## Determination of the biaxial strain in the (001) plane at which GeSnSeS (P2_1/m) attains a specified mean nearest-neighbour distance

This entry determines, by calculations with rev-vdW-DF2 in CP2K, the biaxial strain in the (001) plane that brings the mean nearest-neighbour distance of GeSnSeS (P2_1/m) to 2.5774 Å within 0.0005 Å. The settings open to calculation are restricted to -2, -1, 0, +1 and +2 %.

The search begins at 0 %, which gives 2.5824 Å. The search has so far produced a value that is too high. Because stretching a crystal usually moves its atoms apart, it proceeds to −1 %, where the result is 2.5800 Å. A straight line through the last two runs reaches the target at about −2.1 %. The nearest available setting, −2 %, gives 2.5775 Å. That result lies within the tolerance, and the search is complete.